The aim here is to find the share of K replaced by Cs that gives K2ICl (P4/mmm) a density of 2.6 g/cm³, within 0.1 g/cm³. I ran the calculations with PET-OMAD-S in UPET 0.3.1. Runs can be done at 0, 25, 50, 75 and 100 % and at no other setting.

I began with a run at 50 % and got 3.1 g/cm³. The result lies above the target, but one run says nothing about the direction, so I added a run at 75 %. That gave 3.4 g/cm³. A linear estimate from the last two runs points to about 8 %. I used 0 %, the closest available setting, and it gave 2.7 g/cm³. Since this lies within the tolerance, no further runs were needed. The search took three runs in total.